**Search among crystals that contain germanium for a given minimum direct gap**

Target for this search: a minimum direct gap of 1.076 eV, within 0.090 eV, among 10 crystals that contain germanium. The candidates are calculated one by one with TPSS in VASP. The table below lists the volume per atom of the candidates, taken from previous calculations.

\begin{tabular}{lr}
\hline
candidate & volume per atom (Å³) \\
\hline
MgGeN2 (P3m1) & 12.038 \\
Ge3N4 (Fd-3m) & 10.341 \\
ZrGeO4 (Cmmm) & 11.423 \\
HfTiGe2O6 (Fm-3m) & 12.503 \\
Ge3N4 (I-43d) & 11.755 \\
GeO2 (rutile) & 9.750 \\
Hf2GeN4 (P-3m1) & 13.765 \\
Si3Ge5 (P3m1) & 22.257 \\
MgGeO3 (Cmcm) & 9.397 \\
SiGeO4 (Cmmm) & 8.800 \\
\hline
\end{tabular}

Previous results for crystals that contain germanium point to an opposing tendency, namely that a larger volume per atom mostly accompanies a smaller minimum direct gap. This informs the choice.

1. The search began with MgGeO3. Its minimum direct gap came out as 2.624 eV.
2. The value lies above the target. The next calculation was for Hf2GeN4, which has a larger volume per atom (13.765 Å³), and the result was 0.594 eV.
3. Drawing a straight line through the previous two results pointed to a volume per atom of about 12.728 Å³. Among those left, HfTiGe2O6 (12.503 Å³) was closest. Its result was 1.794 eV.

After three runs, no crystal meeting the condition has been found. The results and the search rule together place the volume per atom of the wanted crystal between 12.503 Å³ and 13.765 Å³, a range that no remaining candidate occupies. Nearest to the target of 1.076 eV was Hf2GeN4, with 0.594 eV.